# Adjusting share of P replaced by As to bring AlIn5P6 (Pmm2) to a target formation energy

I want the share of P replaced by As at which AlIn5P6 (Pmm2) has a formation energy of −0.2512 eV/atom, to within 0.0030 eV/atom. The runs are PBEsol calculations in VASP. The settings available to me are 0, 33.3, 66.7, 83.3 and 100 %, and no others.

The first setting I try is 100 %. Result: −0.2270 eV/atom.

Result of the first run too high, and that run used the extreme setting at its end of the range. So I can only move one way. 66.7 % gives −0.2325 eV/atom.

Closer, but not there yet. I go on to 0 %, which gives −0.2579 eV/atom.

A straight line through the last two runs reaches the target at about 18 %. The nearest available setting is 33.3 %, which gives −0.2454 eV/atom.

No setting reaches −0.2512 eV/atom within the tolerance. The neighbouring settings 0 % and 33.3 % give results on either side of it, but neither is close enough. The closest is 33.3 %, at −0.2454 eV/atom. A straight line between the two results reaches −0.2512 eV/atom at about 18 %.